We searched 10 crystals of space group C2/m that contain iridium for a crystal whose maximum zone-centre phonon frequency without LO shift equals 250 cm⁻¹ to within 4 cm⁻¹, calculating one candidate at a time with SevenNet-l3i5 in SevenNet.

The volume per atom of each candidate, known from earlier calculations, is listed below.

```
candidate  volume per atom (Å³)
IrGe                       16.2
AgPt2Ir                    15.9
CoRhIr2                    13.7
Ni2Ir3                     13.1
TiIr3O8                    11.0
Co4Ir                      11.7
AgIrRu2                    14.9
Cu2AgIr                    14.2
Co5Ir                      11.6
CuIr                       14.2
```

Among crystals of space group C2/m that contain iridium, earlier results showed that the maximum zone-centre phonon frequency without LO shift was mostly lower where the volume per atom was larger, and candidates were chosen accordingly.

A first calculation for CoRhIr2 yielded a maximum zone-centre phonon frequency without LO shift of 242 cm⁻¹.

The next candidate, Co4Ir, was chosen for its smaller volume per atom of 11.7 Å³, because the previous value was too low. It gave 309 cm⁻¹.

Fitting a straight line to the last two points gave a volume per atom of roughly 13.5 Å³ for the target. The candidate nearest to this, Ni2Ir3 (13.1 Å³), gave 249 cm⁻¹.

This value agreed with the target of 250 cm⁻¹ within the tolerance, and the crystal was taken as the one sought.